At which pressure does SiPbS4 (I-4) reach a mean nearest-neighbour distance of 2.1945 Å, within 0.0007 Å? We answer this with PET-OMAD-S calculations in UPET 0.3.1. Runs can only be done at 0, 1.5, 3 and 6 GPa.

A first run at 6 GPa returns 2.1803 Å.

The value so far is too low. Since pressure usually brings the atoms closer together, the next run uses 3 GPa, which gives 2.1880 Å.

From a straight line through the two latest results, the target should lie near 0.5 GPa. The closest setting, 0 GPa, gives 2.1945 Å.

Since this falls within the tolerance, no further run is needed.

The following table gives each run in turn, from first to last.

```json
[
  {"pressure (GPa)": 6, "mean nearest-neighbour distance (Å)": 2.1803},
  {"pressure (GPa)": 3, "mean nearest-neighbour distance (Å)": 2.1880},
  {"pressure (GPa)": 0, "mean nearest-neighbour distance (Å)": 2.1945}
]
```